## Locating the pressure at which NaNO3 (R-3c) reaches a target volume per atom

For NaNO3 (R-3c), we search for the pressure that brings the volume per atom to 11.43 Å³ within 0.09 Å³. Each run is an r2SCAN calculation in GPAW. The choice is limited to 0, 2.5, 5 and 7.5 GPa. Runs at other settings are not possible.

At 0 GPa, the first calculation gives 12.26 Å³.

The result so far is too high, and pressure lowers the volume per atom. On that basis the search continues with 2.5 GPa, which returns 11.44 Å³.

With this result inside the tolerance, the search is complete. It took two runs in total.